Which shear strain between [100] and [001] brings the mean nearest-neighbour distance of Si2GeC (Pmm2) to its target value

For Si2GeC (Pmm2) we set out to find the shear strain between [100] and [001] at which its mean nearest-neighbour distance reaches 2.0696 Å, within 0.0009 Å, by calculation with PET-MAD-S 1.6 in UPET. Our runs are restricted to 0, +2.25, +4.5 and +6.75 %, which means any answer must come from among these points.

At +2.25 %, the first calculation returned 2.0713 Å.

The result lay too high. To learn which way to move, we ran a second calculation at +6.75 %, giving 2.0626 Å.

The target therefore lies between the results at +2.25 % and +6.75 %, so we ran next at +4.5 %, which lies between them, and obtained 2.0668 Å.

The settings +2.25 % and +4.5 % are neighbours, and the target of 2.0696 Å lies between their results, yet both miss it by more than the tolerance allows. The closest result came from +2.25 %, at 2.0713 Å, and a linear interpolation suggests the target would be reached at about +3.1 %.